### Films with (110) faces that contain fluorine: picking a crystal by its electron affinity

We search 11 films with (110) faces that contain fluorine for an electron affinity of 1.9 eV within 0.1 eV, computing one candidate at a time with PBEsol in the unnamed plane-wave code. Previous calculations supply the band gap of all candidates, listed below.

```
candidate,crystal structure,film,band gap (eV)
Cs2PtBr4F2(110),–,"8 Å, F at the surface",1.7
Li2VO2F(110),C2/m,7.9 Å,0.5
MgF2(110),rutile,13.1 Å,5.9
Cs2SiF6(110),Fm-3m,12.5 Å,6.6
KF(110),rock salt,15.0 Å,4.8
Cs2PtH3F3(110),Fmm2,12.4 Å,2.5
SrF2(110),fluorite,6.1 Å,5.4
K2NaAlF6(110),Fm-3m,11.5 Å,5.6
CdF2(110),fluorite,21.0 Å,2.8
HfNF(110),half-Heusler,12.7 Å,3.2
LiF(110),rock salt,9.9 Å,6.2
```

Past results for films with (110) faces that contain fluorine guide the search. In these crystals a larger band gap mostly means a smaller electron affinity.

Cs2PtH3F3(110) comes first, with an electron affinity of 3.0 eV.

The result lies above the target. You move to a larger band gap and pick KF(110) (4.8 eV), which yields 0.8 eV.

The last two points suggest, on a straight line, a band gap of roughly 3.7 eV. Among the remaining crystals HfNF(110) is closest, at 3.2 eV. Its result is 1.8 eV.

That matches the target of 1.9 eV, and the search ends after three runs.